### Search for the biaxial strain in the (001) plane that gives ScNbPb2O6 (Amm2) a target minimum optical phonon frequency

At which biaxial strain in the (001) plane does the minimum optical phonon frequency of ScNbPb2O6 (Amm2) come to 36.7 cm⁻¹, within 0.9 cm⁻¹? Calculations with PBEsol, run in VASP 6.6.1, are used to answer this. Runs can be performed at the following settings only: -2, -1, 0, +1 and +2 %.

First, 0 % is tried, giving 45.7 cm⁻¹. This lies above the target. For a second point, the run at -2 % gives 55.4 cm⁻¹. A straight line through the two latest results meets the target at about +1.9 %. The setting +2 % is taken as nearest and gives 36.5 cm⁻¹. The target is reached within the tolerance, and the search is stopped.